### Finding the biaxial strain in the (001) plane that gives ScGaN2 (P4/mmm) a target mean nearest-neighbour distance

Our aim is a mean nearest-neighbour distance of 2.1719 Å for ScGaN2 (P4/mmm), within 0.0030 Å. The setting to vary is the biaxial strain in the (001) plane, and each run is a PBEsol calculation in VASP. Runs can be done at 0, +1.5, +3 and +4.5 %, but not at any setting in between or beyond.

The search begins at 0 %, with a result of 2.1815 Å. The value from the first run, taken at one end of the settings, is too high. Settings on one side are all that is left to try. Next comes +3 %, giving 2.1509 Å. A straight line through the last two runs reaches the target at about +0.9 %. The nearest available setting is +1.5 %, which gives 2.1732 Å. This lies within the tolerance, and we stop here after three runs.